The search covers 9 crystals of space group P-3m1 that contain fluorine and seeks a maximum zone-centre phonon frequency without LO shift of 392 cm⁻¹, within 10 cm⁻¹. The maximum zone-centre phonon frequency without LO shift of each candidate is calculated separately with PET-MAD-S 1.6 in UPET 0.3.1.

Earlier calculations provide the mean nearest-neighbour distance for all candidates. These values are collected below.

| candidate | mean nearest-neighbour distance (Å) |
|---|---|
| Ba2CaF6 | 2.490 |
| Ca2NF | 2.439 |
| Rb4NbGaF12 | 2.097 |
| Ca2AsF | 2.858 |
| Ba2MgF6 | 2.343 |
| Rb4VGaF12 | 2.051 |
| Rb2LiRhF6 | 2.182 |
| Cd2NF | 2.378 |
| Rb4TiPtF12 | 2.143 |

Among crystals of space group P-3m1 that contain fluorine, a larger mean nearest-neighbour distance mostly goes with a smaller value of maximum zone-centre phonon frequency without LO shift, according to earlier results. The search makes use of this.

The calculation for Rb4TiPtF12, taken first, yields 607 cm⁻¹. This result is too high, so the next candidate has a larger mean nearest-neighbour distance: Ca2NF, with 2.439 Å. It gives 530 cm⁻¹. The result lies above the target. The search therefore moves to Ba2CaF6, whose mean nearest-neighbour distance is larger at 2.490 Å, and obtains 379 cm⁻¹. After three runs, the search is closed without a result. The rule used to guide it, combined with the values found, requires a mean nearest-neighbour distance between 2.439 Å and 2.490 Å, and none of the candidates not yet tried lies in that range. Of the crystals computed, Ba2CaF6 came closest, with 379 cm⁻¹.